BaSeS3 (P2_1/m): minimum direct gap against thickness of a film with (100) faces

Runs with PBEsol in VASP are used to find the thickness of a film with (100) faces at which BaSeS3 (P2_1/m) reaches a minimum direct gap of 1.011 eV. A deviation of up to 0.030 eV is accepted. Calculations can be done for 5.4, 10.9, 16.3 and 21.7 Å and for no other setting.

A run at 10.9 Å comes first. It gives 1.145 eV. The value is above the target. The direction is not yet known, so a second run follows at 5.4 Å. It gives 1.509 eV. The value moved away from the target. So we turn around and run at 16.3 Å. The result is 1.086 eV. The last change was in the right direction. It was too small, so 21.7 Å comes next. It yields 1.006 eV. The tolerance is met, so the search ends. It took four runs in total.